## Si2SnC (Pmm2): search over pressure for a target mean nearest-neighbour distance

I want to find the pressure at which the mean nearest-neighbour distance of Si2SnC (Pmm2) reaches 2.0892 Å, within 0.0030 Å, using optB88-vdW calculations in VASP 6.6.1. I can only run the calculations at 0, 2.5, 5 and 10 GPa.

Run 1 at 2.5 GPa: 2.1033 Å. The current value is too high, and pressure usually brings the atoms closer together. That points me to 10 GPa, which came out at 2.0633 Å. The linear estimate from the last two runs is about 5.1 GPa. I used 5 GPa, the closest setting, and got 2.0886 Å. Close enough to 2.0892 Å. Search done.